Among 17 point defects in crystals that contain selenium, we look for one with a change in volume per atom of 2.8 %, to within 0.3 %. Calculations use r2SCAN+rVV10 in VASP, one candidate per run.

We start from the distance to the site's neighbours of each candidate, known from earlier calculations:

```
candidate	crystal structure	defect	mean distance to neighbours (Å)
GeBi4Se7	P-3m1	Zn-doped, cell of 36 atoms	3.058
CrMoSe2S2	P3m1	12.5% P	2.397
HgSe	P3_221	Pt-doped, cell of 24 atoms	2.469
TiMoTe2Se2	P3m1	25% I	2.828
TaW3Te4Se4	P3m1	Sb-doped, cell of 36 atoms	2.760
Pt4Se7S	Pm	14.3% As	2.505
GeSb2Te3Se	Pm	I-doped, cell of 28 atoms	3.037
Ga2TeSe	P6_3mc	Bi-doped, +0.8% biaxial strain in the (0001) plane, cell of 32 atoms	2.707
TiSnSeS3	P3m1	Te-doped, cell of 24 atoms	2.803
SnSb2Te2Se2	R3m	12.5% Pb	2.962
ZrWTeSe3	P-3m1	25% In	2.730
MoTeSe	P6_3mc	12.5% Sb	2.768
WMoTe2Se2	Pm	25% I	2.866
W4Te3Se2S3	Pm	12.5% Sb	2.857
Cd2TeSe	P4/nmm	6.25% Ga	2.924
InSe	P6_3/mmc	25% Co	2.307
SiPbSe3	R3m	25% Ga	2.287
```

Among point defects in crystals that contain selenium, a larger distance to the site's neighbours has mostly gone with a larger change in volume per atom in earlier results, and this guides which candidate we try. The calculation for Pt-doped HgSe, our first candidate, gives a change in volume per atom of -3.3 %. Because the result is too low, Te-doped TiSnSeS3 is calculated next. Its distance to the site's neighbours of 2.803 Å is larger, and it yields 1.9 %. Following a straight line through the last two points, we look for a distance to the site's neighbours near 2.861 Å. That leads to W4Te3Se2S3 with 12.5% Sb (2.857 Å), with a result of 2.8 %. The result is close enough to 2.8 %, so we have found the crystal we were after.